This memo reports a search for the biaxial strain in the (001) plane at which Ba2TiSnO6 (P4mm) has an in-plane stress of −3.046 GPa, to within 0.600 GPa. All runs use PBE in VASP. Only the following settings can be checked: -2, -1, +1 and +2 %.

The first run, at +2 %, gives 5.035 GPa. At this stage the value is too high. Given that more stretching needs more tensile stress, +1 % is the setting to try. It returns 2.641 GPa.

Drawing a straight line through the last two results puts the target near −1.4 %. At −1 %, the nearest setting available, the result is −2.881 GPa. Since this is within tolerance, the search ends after three runs.